# Minimum direct gap of Sb2Te3 (single layer) as a function of biaxial strain in its plane

Goal of this search: a minimum direct gap of 0.987 eV for Sb2Te3 (single layer), with a tolerance of 0.007 eV. The setting varied is biaxial strain in its plane. Calculations use PBE in GPAW 26.7.0. For this search, the available settings are -2, -1, 0, +1 and +2 %. Values in between cannot be calculated.

The search begins at 0 %, with a result of 0.866 eV.

Below target. To learn which way to move, a second run is made at +1 %. It gives 0.854 eV.

Wrong direction. We turn around and try -2 %, which gives 0.986 eV.

It meets the tolerance. In total the search took three runs.

The next table collects the runs described above. Their order is the order in which they were made.

| strain (%) | minimum direct gap (eV) |
|---|---|
| 0 | 0.866 |
| 1 | 0.854 |
| -2 | 0.986 |